Finding the biaxial strain in its plane that sets the maximum zone-centre phonon frequency without LO shift of TaS2 (single layer)

Worked exercise: using PBEsol in GPAW 26.7.0, determine the biaxial strain in its plane for which the maximum zone-centre phonon frequency without LO shift of TaS2 (single layer) equals 383.3 cm⁻¹ to within 0.5 cm⁻¹. Only the settings 0, +1, +2 and +4 % can be computed. Intermediate values are not available.

The opening run is made at 0 %, and it returns 393.3 cm⁻¹.

The opening run, at an extreme setting, gave too high a value. That leaves settings on a single side. Next is +1 %, with a result of 390.8 cm⁻¹.

From a linear estimate, about +4.0 % should hit the target. The closest available setting is +4 %, and its result is 383.3 cm⁻¹.

This lies within the tolerance, so we are finished after three runs.